Screening crystals of space group P2/m by band gap

Which of 12 crystals of space group P2/m has a band gap of 0.86 eV, within 0.10 eV? The band gap is calculated with r2SCAN in VASP, one candidate at a time. Structures were not relaxed with the method used here but earlier, with PBE.

For every candidate, the mean atomic mass is already available:

| candidate | mean atomic mass (u) |
|---|---|
| HfTi2NbN4 | 52.89 |
| WMo7N8 | 60.47 |
| Pb4Te2SeS | 149.38 |
| ZnHgPb6Te8 | 158.12 |
| Al2GaInCu4O8 | 38.79 |
| Sn4Te2SeS | 105.13 |
| ZnHgPb6S8 | 110.35 |
| SiSn3O8 | 42.68 |
| ZnHgPb6Se8 | 133.81 |
| Si3GeO8 | 23.74 |
| Si3SnO8 | 27.58 |
| LaAlAu3Si | 130.81 |

The choice is guided by earlier results for crystals of space group P2/m, where a smaller band gap is mostly found together with a higher mean atomic mass. The first candidate is ZnHgPb6Te8, with a band gap of 0.62 eV. That is too low, so the next candidate should have a lower mean atomic mass: Pb4Te2SeS, with 149.38 u. It gives 0.89 eV. Here the search ends, since this is the crystal we wanted.